Among 13 crystals that contain iron, one with a density of states near the Fermi level of 1.286 states/eV per atom, within 0.040 states/eV per atom, is sought. Calculations with PBE in Quantum ESPRESSO are run one candidate at a time.

Earlier calculations give the mean nearest-neighbour distance of each candidate. The table lists these values.

| candidate | structure | mean nearest-neighbour distance (Å) |
|---|---|---|
| Fe4Ni | Fmmm | 2.45 |
| Fe3Ni2 | C2/m | 2.44 |
| FeNiF4 | Cmmm | 2.01 |
| FeCo2 | P-3m1 | 2.48 |
| FeNi | CsCl type | 2.47 |
| LiFeH4 | Cmmm | 1.64 |
| Fe2Ni5Cu3 | P4/mmm | 2.45 |
| MnFe2Co2Ni | P4/mmm | 2.46 |
| Sc3FeC4 | Immm | 1.87 |
| Li4FeCuO4 | P2/m | 1.94 |
| MnFe2 | Fmmm | 2.44 |
| Sc2FeNiO6 | R3 | 1.98 |
| FeNiPtRe | Pmmm | 2.59 |

We choose candidates using a trend in earlier results for crystals that contain iron. In these, the density of states near the Fermi level is mostly higher when the mean nearest-neighbour distance is larger.

The search begins with Fe2Ni5Cu3. Its density of states near the Fermi level is 1.030 states/eV per atom. The value falls short of the target. FeNiPtRe, whose mean nearest-neighbour distance is larger at 2.59 Å, is calculated next. It gives 1.262 states/eV per atom. The result is close enough to the target of 1.286 states/eV per atom. This crystal is the answer, found after two runs.